Screening crystals that contain nitrogen by effective electron mass

Which of these 11 crystals that contain nitrogen has an effective electron mass of 0.09 mₑ, within 0.01 mₑ? We find out by running r2SCAN+rVV10 in VASP on one candidate at a time. The geometry comes from another method: we relax each crystal structure with PBE before computing anything else.

Here is the band gap for each candidate, taken from earlier calculations.

```
candidate	structure	band gap (eV)
YAl4N5	I4/m	3.00
Hf2GeN4	I-42d	2.12
AlGa4N5	R3m	2.25
YIn4N5	Immm	0.38
YAlGa2N4	Pm	1.96
Hf5SiN8	F-43m	1.46
ScAlGa2N4	Pm	2.99
YGaN2	P-4m2	0.73
Al2InN3	Imm2	2.05
Y6ScInN8	C2/m	0.92
Ga2InN3	Imm2	0.88
```

Earlier results for crystals that contain nitrogen show that those with a larger band gap mostly have a larger effective electron mass. We use that to pick which candidate to try.

We try AlGa4N5 first and find 0.19 mₑ. The result is above the target, so we go for a smaller band gap. With Hf5SiN8, at 1.46 eV, we get 0.42 mₑ. With Hf5SiN8, we move further from the target instead of closer. So band gap doesn't decide everything, and we go on. Since we're above the target, we try YIn4N5, with its smaller band gap of 0.38 eV. It gives 0.09 mₑ. This crystal meets 0.09 mₑ, and we need to look no further.